## Target density of states near the Fermi level among films that contain niobium

The aim was to find which of 11 films that contain niobium had a density of states near the Fermi level of 0.55 states/eV per atom, within 0.01 states/eV per atom. The density of states near the Fermi level was calculated for one candidate at a time with r2SCAN in VASP 6.6.1.

The table below lists the mean nearest-neighbour distance of each candidate, taken from earlier calculations.

```
candidate       crystal structure    film  mean nearest-neighbour distance (Å)
TaNbP2(010)                  Pmm2   5.0 Å                               2.4446
NbO2(100)                    C2/m   6.1 Å                               1.9076
Nb2CrCN2(010)                Imm2   4.3 Å                               2.0810
Nb2Mo3(100)                  C2/m  19.4 Å                               2.6729
Nb3CN2(001)                  Immm  14.1 Å                               2.1384
HfNb2MoC4(010)               C2/m   7.9 Å                               2.1151
Hf2NbC3(001)               I4/mmm   6.8 Å                               2.2302
Nb2MoSi6(001)                C222  13.1 Å                               2.5480
NbSi2(0001)                P6_422   4.4 Å                               2.5676
NbS(11-20)                WC type   6.5 Å                               2.4603
NbC(001)                rock salt   4.4 Å                               2.1281
```

For films that contain niobium, a larger mean nearest-neighbour distance had mostly gone with a higher density of states near the Fermi level in earlier results, and this was used to decide which candidate to try.

1. Nb2Mo3(100) came first and gave a density of states near the Fermi level of 0.61 states/eV per atom.
2. This was too high, so a crystal with a smaller mean nearest-neighbour distance came next: NbSi2(0001), whose mean nearest-neighbour distance was 2.5676 Å. It gave 0.55 states/eV per atom.

This crystal met the target within the tolerance, so the search ended here.